This search covers 15 crystals that contain carbon. The target is a maximum zone-centre phonon frequency without LO shift of 1349.83 cm⁻¹, with a tolerance of 40.00 cm⁻¹, and I calculate the candidates singly with MACE-MPA-0 in MACE 0.3.16. I start from earlier calculations, which give the mean nearest-neighbour distance for every candidate:

| candidate | mean nearest-neighbour distance (Å) |
|---|---|
| ZrC (rock salt) | 2.365 |
| CrAlMoC (P6_3mc) | 2.173 |
| Zr2V3C2N3 (I4mm) | 2.058 |
| Ta3Nb4WC4 (P3m1) | 2.182 |
| TaC (rock salt) | 2.235 |
| AlInC3N6 (R3c) | 1.390 |
| SiC (zinc blende) | 1.899 |
| GePbB2C (Ima2) | 1.864 |
| ZnHgC2O6 (R-3) | 1.494 |
| ZrHfAl4C5 (R3m) | 2.093 |
| Ti2Si3C5 (R3m) | 1.945 |
| Ti3Ta3C4 (P3m1) | 2.130 |
| Sc6ZnInC2 (P4/mmm) | 2.436 |
| CeB5C (P4mm) | 1.795 |
| TiCrC2 (P4/mmm) | 2.083 |

To choose the next candidate, I relied on earlier results for crystals that contain carbon: in these, a larger mean nearest-neighbour distance mostly comes with a lower maximum zone-centre phonon frequency without LO shift.

1. The first candidate is SiC, with a maximum zone-centre phonon frequency without LO shift of 744.58 cm⁻¹.
2. The value is too low. So the next pick is ZnHgC2O6, whose mean nearest-neighbour distance is smaller, at 1.494 Å. It gives 1332.58 cm⁻¹.

This crystal is the one that matches the target of 1349.83 cm⁻¹, so the search is complete.